At what pressure does the lattice parameter c of GeSb2Se4 (I-4m2) come to 10.658 Å, to within 0.020 Å? I looked for it with PBEsol, run in GPAW. At the moment the only settings I can compute are 0, 2, 4, 6 and 8 GPa.

Starting at 0 GPa, I got 11.135 Å. Right now the value is too high. Since pressure usually shortens the lattice parameters, I moved to 2 GPa. The value there is 10.992 Å. A linear estimate through the last two runs points to about 6.7 GPa. 6 GPa is the nearest setting available, and it gives 10.764 Å. The linear estimate from the last two runs is about 7.9 GPa. I used 8 GPa, the closest setting, and got 10.669 Å. This one is within the tolerance. The search is finished.